**Ge2N2O (Cmc2_1): setting band gap by biaxial strain in the (001) plane**

Goal: find the biaxial strain in the (001) plane at which the band gap of Ge2N2O (Cmc2_1) reaches 2.367 eV, within 0.020 eV. Calculations with PBE in Quantum ESPRESSO 7.5. The grid of settings is fixed at 0, +1, +2 and +3 %, so every run has to use one of these.

Run 1: 0 %, result 2.471 eV. Starting at an end of the range gave a value that was too high. That leaves settings on one side only. The next run uses +2 % and gives 2.237 eV. Drawing a line through the last two results gives about +0.9 %. At +1 % the result is 2.366 eV. This is within tolerance of the target, so the search ends.

For reference, the full sequence of runs is collected in the following table.

\begin{tabular}{lr}
\hline
strain (\%) & band gap (eV) \\
\hline
0 & 2.471 \\
2 & 2.237 \\
1 & 2.366 \\
\hline
\end{tabular}